The search covers 10 crystals of space group Imma. Transverse speed of sound is calculated successively with PET-MAD-S 1.6 in UPET 0.3.1 until a value within 0.06 km/s of 2.88 km/s is found. Values of the volume per atom, known from earlier calculations, are:

```
candidate  volume per atom (Å³)
TaNbC2                     11.2
ZrSnSe4                    27.0
PtSnTe4                    31.6
ZrHfIn2N4                  12.4
PtSnS4                     22.4
NbMo                       16.9
HfSnS4                     23.5
ZrAlPd                     16.9
PtSnSe4                    25.8
MoGeS4                     20.0
```

Earlier results for crystals of space group Imma show that those with a larger volume per atom mostly have a lower transverse speed of sound. This guides the choice of candidates.

1. The search starts with ZrHfIn2N4, which gives 3.63 km/s.
2. Since the value is above the target, MoGeS4 is chosen for its larger volume per atom (20.0 Å³). Result: 2.91 km/s.

The crystal sought has been found, after two runs.